### The maximum zone-centre phonon frequency without LO shift of crystals that contain tellurium: a search for a wanted value

Using UPET 0.3.1 with PET-MAD-S 1.6, we calculate the maximum zone-centre phonon frequency without LO shift of 11 crystals that contain tellurium one at a time, until one reaches 97.8 cm⁻¹ within 10.0 cm⁻¹.

The following table gives the volume per atom for each candidate, as obtained in earlier calculations.

\begin{tabular}{lr}
\hline
candidate & volume per atom (Å³) \\
\hline
CdPbTe2 (P3m1) & 40.9 \\
HgPbTe2 (P3m1) & 41.3 \\
Bi2TeO2 (I4/mmm) & 20.3 \\
Mg3Cd4Te6Se (R3m) & 33.6 \\
BiTe (rock salt) & 33.7 \\
Na2HgSiTeSe3 (Cm) & 28.0 \\
AlAgTe2O8 (P2/c) & 11.7 \\
Hg3Te2Se (Imm2) & 33.6 \\
SrAg4TeC (R3m) & 20.9 \\
Ge4Te3Se (Pm) & 27.0 \\
MgZn5Sn2Te8 (P3m1) & 32.6 \\
\hline
\end{tabular}

The choice is guided by what earlier results show for crystals that contain tellurium. Within this group, a larger volume per atom mostly comes with a lower maximum zone-centre phonon frequency without LO shift.

We begin with SrAg4TeC, which gives 400.4 cm⁻¹. The result is above the target. We therefore choose a candidate with a larger volume per atom, namely BiTe at 33.7 Å³, and obtain 91.1 cm⁻¹. That matches the target of 97.8 cm⁻¹, so this is the crystal we wanted, and the search is complete after two runs.